### Identification of a crystal with a specified effective hole mass among crystals of four elements

Among 10 crystals of four elements, a crystal with an effective hole mass of 1.17 mₑ ± 0.05 mₑ is sought. Candidates are calculated one after another using CP2K 2026.2 at the PBE level.

The band gap of each candidate is known from earlier calculations and is listed below.

| candidate | structure | band gap (eV) |
|---|---|---|
| TiSiN2O | Cm | 2.035 |
| Ti2SnPbO6 | R32 | 1.096 |
| Ge3SnSe2S2 | Imm2 | 0.419 |
| Cs4Sn3PbI12 | I4/m | 0.857 |
| Ba2HgB2O6 | R-3m | 1.423 |
| InCu2BiO4 | P2/m | 1.330 |
| Zn4Te2SeS | Pmm2 | 0.852 |
| La2Si3N4O3 | P-42_1m | 2.847 |
| Y3Sc2InN6 | Cm | 0.505 |
| Lu2ScAlO6 | P4/mmm | 2.662 |

In earlier results for crystals of four elements, the band gap and the effective hole mass mostly rise together: a larger band gap goes with a larger effective hole mass. This trend is used in selecting the next candidate. Starting with Y3Sc2InN6, a value of 0.40 mₑ was obtained. Being below the target, the result points to a larger band gap. For TiSiN2O (band gap 2.035 eV), the calculation gave 1.37 mₑ. Since the value was above the target, Ba2HgB2O6 was tried next, with a smaller band gap of 1.423 eV. The result was 1.39 mₑ. Contrary to expectation, Ba2HgB2O6 gave a result further from the target, so the band gap cannot serve as the sole guide. Further candidates are considered. As the last result is too high, Ti2SnPbO6, with a smaller band gap (1.096 eV), was calculated next and gave 0.49 mₑ. A linear estimate from the last two points places the target near a band gap of 1.343 eV. The closest remaining candidate is InCu2BiO4, at 1.330 eV, which yielded 1.19 mₑ. The target of 1.17 mₑ is thereby met within the tolerance, and this crystal is identified as the one sought.